The question is at which pressure the mean nearest-neighbour distance of SrZrAl2O6 (P4/mmm) reaches 1.9744 Å, within 0.0010 Å. This can be answered with calculations using rigid-ion Morse in LAMMPS 22 Jul 2025. Only the following settings can be run: 0, 2, 4, 6 and 8 GPa.

I started at 0 GPa, which gives 1.9900 Å. Here it helps to recall that pressure usually brings the atoms closer together. The value is currently too high, so the next run uses 4 GPa and gives 1.9792 Å. Drawing a straight line through the last two points puts the target near 5.8 GPa. I used 6 GPa, the closest available setting, and got 1.9742 Å. That counts as a match for the target, and the search is finished after three runs.